### Search over pressure for a target lattice parameter b of Nb2SiC (Pmmn)

Which pressure gives Nb2SiC (Pmmn) a lattice parameter b of 4.7169 Å, to within 0.0040 Å? This is determined by calculations with PET-MAD-S 1.6 in UPET 0.3.1. Calculations are limited to 0, 3, 6 and 12 GPa.

Starting at 0 GPa gives 4.8051 Å. The current value is too high. Since pressure usually shortens the lattice parameters, the next run uses 3 GPa, which gives 4.7800 Å.

A linear estimate from the last two runs puts the target near 10.5 GPa. The next run is at 12 GPa, the closest setting available, and gives 4.7163 Å. This matches the target within tolerance. Three runs in total.